# Determination of the biaxial strain in the (010) plane at which HfSi2GeO8 (Pm) attains a specified band gap

Calculations with optB86b-vdW, carried out in VASP, were used to determine the biaxial strain in the (010) plane at which the band gap of HfSi2GeO8 (Pm) equals 2.147 eV within 0.010 eV. Prior to these calculations, all structures had been relaxed using PBEsol. The search is restricted to the computed settings, namely -1.5, 0, +1.5 and +3 %.

The run at 0 %, the first of the series, gives 2.013 eV.

The value is lower than required. A second run, at −1.5 %, is needed to see which way it changes, and it gives 2.140 eV.

The search therefore ends, having required two runs in total.